### Search over pressure for the mean nearest-neighbour distance of PbO2 (rutile)

PbO2 (rutile): vary pressure until the mean nearest-neighbour distance is 2.175 Å (tolerance 0.002 Å). Calculated with WC using SIESTA. Runs are available only at 0, 1.5, 3 and 6 GPa.

Run 1, at 1.5 GPa: 2.188 Å. The result is too high, and pressure usually brings the atoms closer together. That points to 3 GPa, which was run next and gives 2.176 Å. This is within the tolerance around the target of 2.175 Å, so the search ends here after two runs.